Sought: the share of Si replaced by Al that gives PtSi (Pnma) a lattice parameter c of 6.11 Å, within 0.01 Å. All runs were made with SevenNet-l3i5 in SevenNet. No settings other than 0, 6.25, 12.5 and 25 % were considered in the calculations.

The value obtained in the first run, at 6.25 %, is 6.06 Å. The value is too low. Since one run does not show which way to go, a second run is made at 0 %. It gives 6.05 Å.

The search is turned to the other side, to 12.5 %, because the last step went the wrong way. The result is 6.08 Å. A straight line through the last two runs reaches the target at about 25.0 %. The nearest available setting is 25 %, which gives 6.12 Å. The target 6.11 Å is thereby reached within the tolerance, and no further runs were made.